For ZnGeP2 (chalcopyrite), the pressure that gives a band gap of 1.30 eV, within 0.02 eV, is sought with r2SCAN calculations in the unnamed code. Only the settings -2, -1, 0, 0.9, 2.1, 4.5, 9, 15, 22.5 and 30 GPa are available for runs.

Run one: 0 GPa, with 1.43 eV. That is too high, and one run does not show which way to go. A second run at 15 GPa gives 1.20 eV. A straight line through the last two runs reaches the target at about 8.48 GPa. The nearest available setting, 9 GPa, gives 1.29 eV. That meets the target of 1.30 eV within tolerance. The search stops here, after three runs.